Calculations with MS2 in GPAW are used to find, among 16 crystals of two elements, one with a mean nearest-neighbour distance of 2.21 Å within 0.04 Å. Each calculation treats a single candidate. The following table lists the candidates together with the mean atomic mass of each, already known.

```
candidate,mean atomic mass (u)
MnNi3 (Cu3Au type),58
LaAg (CsCl type),123
CuBr (Pa-3),72
PtRh (P4/mmm),149
CuPd (CsCl type),85
HgSe (rock salt),140
Li3P (P6_3/mmc),13
ScN (rock salt),29
PdTe (NiAs type),117
FeNi (P4/mmm),57
Ni3Ge (Cu3Au type),62
SnC (rock salt),65
TlCl (CsCl type),120
MgSe (wurtzite),52
SiC (wurtzite),20
NbC (rock salt),52
```

For crystals of two elements, previous calculations indicate that the mean nearest-neighbour distance is mostly larger where the mean atomic mass is higher. The candidates are selected on this basis.

For Ni3Ge, the first candidate, the calculation gives 2.49 Å.

Being above the target, the result points to a crystal with a lower mean atomic mass. For ScN, with 29 u, the calculation gives 2.25 Å.

This is the crystal that was looked for, and the search stops here.